Looking among crystals that contain arsenic for a given mean nearest-neighbour distance

I go through 12 crystals that contain arsenic one by one, calculating the mean nearest-neighbour distance with PBEsol in VASP 6.6.1, until one is within 0.020 Å of 2.972 Å.

The candidates with their known mean atomic mass:

\begin{tabular}{lr}
\hline
candidate & mean atomic mass (u) \\
\hline
PrAs (rock salt) & 108 \\
Cd4CuAs3 (P-6m2) & 92 \\
Al2In5As5P2 (R3m) & 76 \\
B4Sb2AsP (P-42m) & 49 \\
Ga2AsP (P-4m2) & 61 \\
Al6Sb2As3P (Cm) & 55 \\
Ga2AgAsS2 (I-4m2) & 64 \\
AlGa3AsP3 (Amm2) & 50 \\
Cu3As (P6\_3/mmc) & 66 \\
Y4AsPSe3 (P-6m2) & 78 \\
ZnAsS (Pnma) & 57 \\
GaIn3AsP3 (Pmm2) & 73 \\
\hline
\end{tabular}

I go by a trend from earlier results for crystals that contain arsenic: the ones with a higher mean atomic mass mostly also have a larger mean nearest-neighbour distance.

For Al6Sb2As3P, the first candidate, the mean nearest-neighbour distance is 2.458 Å. Since the value is too low, I pick Cd4CuAs3, whose mean atomic mass is higher at 92 u. Result: 2.732 Å. Too low, so next a crystal with a higher mean atomic mass: PrAs, at 108 u. It gives 2.959 Å. This crystal meets the target of 2.972 Å, and the search is over.